What strain along [0001] under uniaxial stress gives GaInCu2O4 (P-6m2) the mean nearest-neighbour distance we want?

We want the strain along [0001] under uniaxial stress at which GaInCu2O4 (P-6m2) has a mean nearest-neighbour distance of 1.9134 Å, to within 0.0010 Å, and we find it with SevenNet-l3i5+D3(BJ) calculations in SevenNet. The possible settings are -0.75, 0, +0.75 and +1.5 %. Runs at other values are not an option.

We start at 0 % and get 1.9096 Å. Physics gives a clear hint here, since stretching a crystal usually moves its atoms apart. As the value so far is too low, the next step is +0.75 %, which yields 1.9167 Å. Neither 0 % nor +0.75 % works. These neighbouring settings give results on either side of the target of 1.9134 Å, but both fall outside the tolerance. The best we can do is +0.75 %, which gives 1.9167 Å, while a straight line between the two results crosses the target at about +0.40 %.